Which pressure gives CaSe (rock salt) a minimum direct gap of 4.36 eV? We accept results within 0.01 eV. The calculations use VASP 6.6.1 with G0W0@PBE. We did not relax the structures again. They had been relaxed with PBEsol before. Only a fixed set of settings can be used. These are 0, 2, 4 and 6 GPa.

At 0 GPa, the first run gives 4.64 eV. The first run already sat at an end of the range and came out too high. So the search can only move in one direction. We try 4 GPa next. It gives 4.45 eV. The linear estimate from the last two runs is about 5.9 GPa. The closest setting we can use is 6 GPa. There the result is 4.36 eV. The value matches 4.36 eV within the tolerance, and no further run is needed.